At which share of Ge replaced by C does the longitudinal speed of sound of Si5Ge6Pb (Cm) reach 5.73 km/s, within 0.10 km/s? Calculations with PET-MAD-S 1.6 in UPET are used to answer this. Calculations are available at 33.3, 50, 83.3 and 100 % and at no other settings.

The first run, at 83.3 %, gives 7.61 km/s. This is too high. Since a single run does not show in which direction to move, a second run is made at 100 %. It gives 8.78 km/s. A linear estimate from the last two results puts the target near 56 %. The closest setting that can be used is 50 %, where the result is 6.06 km/s. The last step went in the right direction but not far enough, so the next run goes further, to 33.3 %. It gives 5.80 km/s. With this result inside the tolerance, the search stops here, having taken four runs.